**The mean nearest-neighbour distance of crystals that contain ruthenium: a screening study**

The task is to find, among 15 crystals that contain ruthenium, a crystal with a mean nearest-neighbour distance of 2.0345 Å, within 0.0200 Å. Candidates are calculated one at a time with PBEsol in VASP.

The table below gives the known mean atomic mass of each candidate.

| candidate | mean atomic mass (u) |
|---|---|
| RuP4 (P-1) | 44.99 |
| YRu3B2 (P6/mmm) | 68.96 |
| Ba2SrRu3O9 (P4/mmm) | 53.97 |
| PdPt2RuSi2Ge2 (Pm) | 99.89 |
| ZrRuPb2O6 (R3m) | 70.27 |
| ZrRu (CsCl type) | 96.15 |
| Ga2IrRu (Heusler) | 108.18 |
| Al5Rh4Ru (P4/m) | 64.76 |
| Al2RuMo5 (P-4m2) | 79.35 |
| Co2PdRu2Si10 (R3m) | 47.15 |
| CoRu3 (R-3m) | 90.54 |
| Ca2ScRuO6 (C2/m) | 32.22 |
| SrHfRu6Si4 (P6/mmm) | 82.07 |
| Co2NiRuSi8 (P2/m) | 41.86 |
| CrRu3N4 (P-6m2) | 51.40 |

As a guide, earlier data on crystals that contain ruthenium show that the mean nearest-neighbour distance is mostly larger for those whose mean atomic mass is higher.

1. First, Al5Rh4Ru is calculated. Its mean nearest-neighbour distance is 2.5538 Å.
2. With the result too high, the search turns to a lower mean atomic mass. Ca2ScRuO6, with 32.22 u, gives 2.0290 Å.

The result agrees with the target of 2.0345 Å within the tolerance. The search ends with this crystal.